**On the biaxial strain in the (11-20) plane needed for a given mean nearest-neighbour distance in MgZnO2 (P3m1)**

For MgZnO2 (P3m1), the aim is a mean nearest-neighbour distance of 1.966 Å, within 0.001 Å, and the biaxial strain in the (11-20) plane needed for it is sought through calculations with PBEsol+D3 in SIESTA 5.4.2. Runs could be performed at -1.5, -0.75, 0, +0.75 and +1.5 % and at no other settings.

The first run, at 0 %, gives 1.970 Å. The value so far was too high. Since stretching a crystal usually moves its atoms apart, the next run moved to −1.5 %, which gave 1.963 Å. On a straight line through the two latest results, the target falls at about −0.86 %, and the run at −0.75 %, the nearest available setting, gives 1.966 Å. That result is within the tolerance, and no further runs were needed.

The runs described above are collected in the table below, in the order in which they were carried out.

| strain (%) | mean nearest-neighbour distance (Å) |
|---|---|
| 0 | 1.970 |
| −1.5 | 1.963 |
| −0.75 | 1.966 |